Here it is shown how one of 13 films that contain tellurium can be found with an ionisation energy within 0.05 eV of 5.16 eV. Each calculation is made with PBEsol in GPAW 26.7.0 and covers a single candidate.

The band gap of each candidate is known from earlier calculations and is listed in the following table.

| candidate | crystal structure | film | band gap (eV) |
|---|---|---|---|
| NaGaTe2(101) | I4/mcm | 13.0 Å | 0.8 |
| Sn2TeSe(11-20) | R-3m | 8.7 Å | 0.5 |
| GeTe(001) | P4/nmm | 13.3 Å | 0.4 |
| TeSe5(100) | C2 | 5.3 Å | 0.4 |
| Zn5Te4Se(100) | Imm2 | 8.5 Å | 1.8 |
| Mg3HgTe2S2(11-20) | P3m1 | 4.3 Å | 2.6 |
| ZnInAgTe3(010) | Cm | 8.9 Å | 1.2 |
| Zn5HgTe6(010) | Cm | 13.0 Å | 1.3 |
| ZnTe(110) | zinc blende | 12.9 Å | 1.7 |
| YInTeSe(11-20) | R3m | 6.3 Å | 1.1 |
| MgZnTe2(11-20) | P3m1 | 8.8 Å | 2.2 |
| Hg6Te5Se(010) | Cm | 6.8 Å | 0.8 |
| AlInTeC(11-20) | R3m | 7.1 Å | 0.4 |

Among films that contain tellurium, a larger band gap has mostly been found together with a higher ionisation energy in earlier results. The search is guided by this rule. To begin with, the ionisation energy of MgZnTe2(11-20) is calculated. It is 5.63 eV. The value is too high. The next candidate is therefore Zn5HgTe6(010), whose band gap of 1.3 eV is smaller, and 5.08 eV is found for it. A larger band gap should bring the value up, so ZnTe(110) is chosen, with 1.7 eV. Its result is 5.14 eV. The target, 5.16 eV, is met within the tolerance, so the search ends with this crystal after three runs.